Which of 14 crystals that contain zinc has an effective electron mass of 0.11 mₑ, to within 0.02 mₑ? To answer this, the effective electron mass is calculated for one candidate at a time, with PBEsol in the unnamed plane-wave code. Each candidate's band gap, known from earlier work of this kind, is given in the table that follows.

```
candidate             band gap (eV)
Ca3Zn2CdSe3S3 (P31m)          1.530
Zn2AlAgSe3S (Cm)              1.228
HfZnGa2N4 (I-42m)             2.171
MgZnSiGeP4 (I-4)              1.213
Mg6ZnO7 (R-3m)                3.477
ZnGa2SiAs4 (I-42m)            0.771
Zn3Te2Se (I-4m2)              1.026
ZnHgPb2S4 (Cm)                0.592
Zn3BeSeS3 (R3m)               2.354
Zn2Sn2AsP3 (C2)               0.549
SrZnF4 (P4/mmm)               3.984
ZnBe3Se4 (P-43m)              2.559
MgZn4S2O3 (Cm)                0.803
Zn2AlAgSe4 (I-42m)            1.044
```

Since earlier results for crystals that contain zinc show the effective electron mass mostly to be larger when the band gap is larger, the candidates are chosen with this in mind.

The first candidate is ZnGa2SiAs4, whose effective electron mass comes out as 0.05 mₑ. Since the value falls short of the target, the next candidate should have a larger band gap. This is Zn2AlAgSe3S, at 1.228 eV, which yields 0.12 mₑ. Since this agrees with 0.11 mₑ, the crystal sought has been found, after two runs.